## Electron affinity of films that contain titanium: selection of a candidate

The question is which of 10 films that contain titanium has an electron affinity within 0.10 eV of 4.63 eV. LDA calculations in Quantum ESPRESSO are done for one candidate at a time.

The table below lists the band gap of each candidate, taken from earlier calculations.

| candidate | crystal structure | film | band gap (eV) |
|---|---|---|---|
| TiO2(100) | C2/m | 11.6 Å | 2.8 |
| TiZnMoO6(010) | Cm | 5.5 Å | 2.1 |
| Hf3TiO8(010) | Immm | 10.0 Å | 2.2 |
| Sr2HfTiO6(100) | I4/m | 8.3 Å | 3.1 |
| ZrTiO4(100) | P2_1 | 4.8 Å | 2.8 |
| MgTi2O5(001) | Cmcm | 9.9 Å | 2.3 |
| SrTiO3(100) | I4/mcm | 5.4 Å | 3.3 |
| TiSiO4(010) | Cmmm | 12.5 Å | 1.0 |
| Ti3S2O4(001) | – | 9 Å, S at the surface | 0.5 |
| Sc2TiSiO7(010) | Cm | 4.3 Å | 3.3 |

Earlier results for films that contain titanium show that those with a larger band gap mostly have a smaller electron affinity. This was used to guide the choice.

1. Starting with Sc2TiSiO7(010), the calculated electron affinity is 2.38 eV.
2. The value is below the target, and Hf3TiO8(010), with a smaller band gap of 2.2 eV, is tried next. It gives 5.29 eV.
3. A straight line through the last two results puts the target at a band gap of about 2.4 eV. Of the crystals left, MgTi2O5(001) comes nearest, at 2.3 eV, and gives 4.07 eV.

Based on the results and the rule used to guide the search, the crystal sought should have a band gap between 2.2 eV and 2.3 eV. None of the remaining candidates falls within these limits, so the search was stopped. The nearest value came from MgTi2O5(001) (4.07 eV).